# Selecting a crystal with a prescribed Debye temperature from crystals of four elements

The search covers 14 crystals of four elements and seeks a Debye temperature of 722.3 K, within 20.0 K. The Debye temperature of each candidate is calculated separately with r2SCAN+rVV10 in the unnamed code.

For all candidates, the mean atomic mass is already available, as listed below.

| candidate | structure | mean atomic mass (u) |
|---|---|---|
| YSc2AlO6 | R3 | 30.2 |
| YScInN3 | P3m1 | 48.5 |
| AlInBiP | R3m | 95.4 |
| SrHfAl2O6 | P4/mmm | 41.6 |
| ScPb2SbO6 | P4/mmm | 67.7 |
| Sr2HfGeO6 | Fm-3m | 52.2 |
| Ba2TiPbO6 | P4mm | 62.6 |
| In6SbAs2P3 | P31m | 87.8 |
| AlGaCu2O4 | P-3m1 | 36.0 |
| CaHfAl2O6 | P4/mmm | 36.9 |
| Cr3AlCd2S8 | R-3m | 47.4 |
| AlInCu2O4 | P-3m1 | 41.6 |
| MgHfAl2O6 | P4/mmm | 35.3 |
| MgZnGe2O6 | R3 | 33.1 |

For crystals of four elements, earlier results indicate that the mean atomic mass and the Debye temperature mostly move in opposite directions: a higher mean atomic mass tends to accompany a smaller value of Debye temperature. The choice of candidates follows this.

1. The calculation for YScInN3, taken first, yields 599.6 K.
2. The result lies below the target. The search therefore moves to MgHfAl2O6, whose mean atomic mass is lower at 35.3 u, and obtains 723.6 K.

This crystal fulfils the condition, which concludes the search.